# Finding the biaxial strain in the (001) plane that gives B3Sb2As (Imm2) the wanted mean nearest-neighbour distance

To find the biaxial strain in the (001) plane that brings the mean nearest-neighbour distance of B3Sb2As (Imm2) to 2.118 Å, within a tolerance of 0.002 Å, a sequence of LDA calculations was run with CP2K 2026.2. Calculations are available only at -1.5, -0.75, 0, +0.75 and +1.5 %, so the answer has to be drawn from these settings.

The search begins at +1.5 %, where the result is 2.135 Å. The result so far was too high, and since stretching a crystal usually moves its atoms apart, the next run used +0.75 %, which gave 2.127 Å. On a linear estimate the target lies at about −0.09 %, and at 0 %, the nearest setting available, one obtains 2.119 Å. This value is within the tolerance of the target, so no further runs were needed, and the search was complete after three runs.

For reference, the table below lists every run discussed so far, arranged in the sequence in which it was performed.

\begin{tabular}{lr}
\hline
strain (\%) & mean nearest-neighbour distance (Å) \\
\hline
1.5 & 2.135 \\
0.75 & 2.127 \\
0 & 2.119 \\
\hline
\end{tabular}